# Tuning the volume per atom of YB2 (P6/mmm) by strain along [1-100] under uniaxial stress

To establish the strain along [1-100] under uniaxial stress that gives YB2 (P6/mmm) a volume per atom of 11.774 Å³, within 0.010 Å³, a series of PBEsol calculations is run in ABINIT. Calculations are available only at -1.5, -0.75, 0, +0.75 and +1.5 %.

Starting at 0 %, the calculation gives 11.838 Å³. Stretching a crystal usually gives it more volume, as is known. As the value so far is too high, the search continues with −0.75 %, which produces 11.775 Å³. The result meets the target of 11.774 Å³ within the tolerance, so the search stops after two runs.